This search looked for a transverse speed of sound of 2.16 km/s, within 0.09 km/s, among 9 crystals that contain barium. The transverse speed of sound was computed candidate by candidate with r2SCAN+D3(BJ)-ATM in the unnamed code. Earlier calculations had already given the mean nearest-neighbour distance for every candidate. These values are shown in the table.

| candidate | structure | mean nearest-neighbour distance (Å) |
|---|---|---|
| KBa4Sb3O | I4/mcm | 2.858 |
| KBa4P3O | I4/mcm | 2.662 |
| BaLiAgGeSe4 | I-4 | 2.552 |
| KBa4Bi3O | I4/mcm | 2.907 |
| BaLi2GeSe4 | I-42m | 2.542 |
| BaAg2GeSe4 | I222 | 2.546 |
| Ba2AlSbO6 | P4/mmm | 2.124 |
| Ba2NbAlO6 | P4/mmm | 2.131 |
| Ba2TaAlO6 | P4/mmm | 2.129 |

The search drew on earlier results for crystals that contain barium, in which a larger mean nearest-neighbour distance mostly coincided with a lower transverse speed of sound.

1. Candidate 1, BaAg2GeSe4, gave a transverse speed of sound of 1.66 km/s.
2. Since the value fell short of the target, BaLi2GeSe4 was chosen for its smaller mean nearest-neighbour distance of 2.542 Å. Its result was 2.13 km/s.

This was the crystal sought, and the search for 2.16 km/s ended after two runs.